### Matching a required Young's modulus among crystals of space group Pm

A Young's modulus of 157 GPa, within 7 GPa, is the target for a search among 13 crystals of space group Pm. The calculations use PET-OMat-S in UPET, one candidate after another. The table gives the volume per atom of the candidates, known from earlier calculations.

<table>
<tr><th>candidate</th><th>volume per atom (Å³)</th></tr>
<tr><td>Pd3IrSi4</td><td>14.915</td></tr>
<tr><td>Al6Ni4CuPt</td><td>12.686</td></tr>
<tr><td>TiPdPt2Si4</td><td>15.359</td></tr>
<tr><td>Ta2CrMoP4</td><td>15.022</td></tr>
<tr><td>Hf3PtSi4</td><td>16.977</td></tr>
<tr><td>Si5PbN8</td><td>11.612</td></tr>
<tr><td>ScNi6TeC2S</td><td>13.995</td></tr>
<tr><td>Al3Ga5C6</td><td>12.250</td></tr>
<tr><td>Sb2Te2Se</td><td>33.580</td></tr>
<tr><td>AlSb5P6</td><td>23.183</td></tr>
<tr><td>Al2GaIn5As8</td><td>27.236</td></tr>
<tr><td>Ti5Nb2NiSi8</td><td>14.934</td></tr>
<tr><td>FeCoSb2PS</td><td>16.977</td></tr>
</table>

For crystals of space group Pm, earlier results link a larger volume per atom to a lower Young's modulus in most cases. The choice of the next candidate follows this trend.

For the first candidate, Sb2Te2Se, the Young's modulus comes out as 19 GPa. Too low, so the search moves to a smaller volume per atom. The choice is AlSb5P6, with 23.183 Å³, which gives 47 GPa. Since the value lies below the target, Al6Ni4CuPt is chosen next for its smaller volume per atom of 12.686 Å³. It yields 159 GPa. This crystal meets the target of 157 GPa within the tolerance and is the one that was looked for.